The workflow varies the biaxial strain in the (010) plane for Si3Ge2SnN8 (Pm). It stops when the calculated minimum direct gap is within 0.030 eV of 1.878 eV. All runs use optB88-vdW in VASP 6.6.1. The calculations start from structures that had already been relaxed with PBE. Runs are possible only at the following settings: -2.4, -1.2, 0, +1.2 and +2.4 %.

The first run is at -1.2 %. It gives 2.458 eV.

This value is too high. A single run does not show which direction lowers it. A second run is therefore made at 0 %. It gives 2.319 eV.

A straight line through the last two runs reaches the target at about +3.8 %. The nearest available setting is +2.4 %. The run at +2.4 % gives 1.869 eV.

This value lies within the tolerance. The search is complete after three runs.